Finding the share of Zn replaced by Hg that gives ZnSe (wurtzite) its wanted Young's modulus

Which share of Zn replaced by Hg gives ZnSe (wurtzite) a Young's modulus of 75 GPa, within 2 GPa, is the question here, and calculations with PBEsol in the unnamed plane-wave code settle it. Runs are available at 0, 25, 50, 75 and 100 % and at no other settings.

A first run at 75 % returns 44 GPa. We need a second point to find the direction, as the result is too low. At 25 %, the calculation yields 61 GPa.

We continue in the same direction to 0 %, since the last step did not go far enough. It gives 74 GPa. With this result inside the tolerance, the search concludes.